At what strain along [001] under uniaxial stress does the effective hole mass of Li3PSe2S2 (Fmm2) reach 1.217 mₑ, to within 0.020 mₑ? We answer this with calculations using PBE in ABINIT. We can carry out runs at -4.5, -3, -1.5 and 0 % and at no other settings.

Starting at -4.5 %, we find 1.101 mₑ.

Starting at an end of the range gave a value that was too low. That leaves a single direction to search in, and the next choice is -3 %. It yields 1.212 mₑ. That is close enough to the target of 1.217 mₑ, so we stop.